For Ga4In4Se7S (P3m1), we search for the pressure that yields a lattice parameter c of 30.1565 Å within 0.1000 Å, running PBE+D3(BJ) calculations in GPAW. Only the settings 0, 2, 4 and 8 GPa enter the calculations, so the answer must come from among them.

At 0 GPa, the first calculation yields 32.3374 Å. The search now has a value that is too high. Because pressure usually shortens the lattice parameters, it turns to 2 GPa, and this run produces 31.3549 Å. The two most recent runs define a straight line that meets the target at about 4.4 GPa. The run at 4 GPa, the nearest available setting, gives 30.8094 Å. A linear estimate places the target at about 6.4 GPa. Taking the nearest available setting, 8 GPa, we obtain 30.1487 Å. This meets the target of 30.1565 Å within the tolerance, so no further runs are needed.